Screening crystals that contain indium for a target band gap

Out of 12 crystals that contain indium, the goal is one with a band gap of 5.83 eV, within 0.09 eV. Candidates are calculated one after another with HSEsol in VASP 6.6.1. The crystal structures were relaxed beforehand with PBEsol, not with the method used for these values. The mean atomic mass of each candidate, known in advance, is listed here.

```
candidate    structure  mean atomic mass (u)
Sc3In2N5          R-3m                 43.45
GaIn2Sb2N         P3m1                 92.81
Sc3InSi4O14         C2                 26.64
ScInN2          P4/mmm                 46.95
In2Ag2Te3Se       Amm2                113.39
In2Ag2GeS6          Cc                 64.58
In2TeS          P2_1/m                 97.32
In4SbP3          I-42m                 84.25
ScGaInN3            Pm                 45.25
LuScInN3          I4mm                 62.79
AlInSbAs          P3m1                 84.62
In2S3             R-3c                 65.16
```

A rule of thumb from earlier work on crystals that contain indium: where the mean atomic mass is higher, the band gap is mostly smaller. This guides the choice here.

For GaIn2Sb2N, the first one tried, the band gap is 0.00 eV.

The result is below the target, so I moved to a crystal with a lower mean atomic mass, namely Sc3InSi4O14 (26.64 u). That gives 5.84 eV.

So this crystal is the one, found after two runs.